Which of the crystals that contain carbon has the wanted minimum direct gap

Which of 12 crystals that contain carbon has a minimum direct gap of 3.8 eV, within 0.1 eV? To find out, I calculated the minimum direct gap for one candidate at a time. I used LAK in VASP 6.6.1. A relaxation with PBEsol was done first. The calculations here use the resulting structures.

For all candidates, the mean atomic mass is already available. The following table lists it.

```json
[
  {"candidate": "TiSiC2 (Cm)", "mean atomic mass (u)": 25.0},
  {"candidate": "VGaC2 (R3m)", "mean atomic mass (u)": 36.2},
  {"candidate": "Si5Ge5PbC (Cm)", "mean atomic mass (u)": 60.2},
  {"candidate": "MnCO3 (R-3c)", "mean atomic mass (u)": 23.0},
  {"candidate": "Si2CN4 (P2_1/m)", "mean atomic mass (u)": 17.7},
  {"candidate": "TiC (P6_3mc)", "mean atomic mass (u)": 29.9},
  {"candidate": "LiSe2C (P2_1/c)", "mean atomic mass (u)": 44.2},
  {"candidate": "HfSiC2 (P6_3mc)", "mean atomic mass (u)": 57.6},
  {"candidate": "ZrC (P6_3mc)", "mean atomic mass (u)": 51.6},
  {"candidate": "HfSi5Ge5C (Cm)", "mean atomic mass (u)": 57.8},
  {"candidate": "GeCO4 (Cc)", "mean atomic mass (u)": 24.8},
  {"candidate": "NaC (I4_1/acd)", "mean atomic mass (u)": 17.5}
]
```

We use a trend to guide the search. For crystals that contain carbon, earlier results link a higher mean atomic mass to a smaller minimum direct gap in most cases.

I started with ZrC. The calculation gives 1.2 eV. The value lies below the target. A crystal with a lower mean atomic mass is therefore next. This is MnCO3, at 23.0 u. The result is 3.5 eV. Following a linear estimate, the target should lie at a mean atomic mass of about 19.3 u. No remaining crystal is closer to this than Si2CN4, at 17.7 u. Its result is 3.0 eV. Against the rule of thumb, Si2CN4 moved the result away from the target. This shows that the mean atomic mass is not all that counts. The search is not finished yet. Since the value is too low, the search moves to a lower mean atomic mass. The next candidate is NaC, with 17.5 u. It gives 3.8 eV. The result lies within the tolerance. This crystal is the answer, found after four runs.